The task in this entry is to find the pressure at which the density of ZnGa4CdO8 (F-43m) comes to 6.65 g/cm³, with a tolerance of 0.02 g/cm³. I use PBEsol in VASP. Calculations can be done at 0, 2.5, 5, 7.5 and 10 GPa and at no other settings.

I start at 0 GPa and obtain 6.32 g/cm³.

I next try 5 GPa, because the current value is too low and pressure raises the density. The run gives 6.49 g/cm³.

The linear estimate through the last two points is 9.7 GPa. Taking the nearest available setting, 10 GPa, I obtain 6.64 g/cm³.

The result falls inside the tolerance, and I stop the search at this point.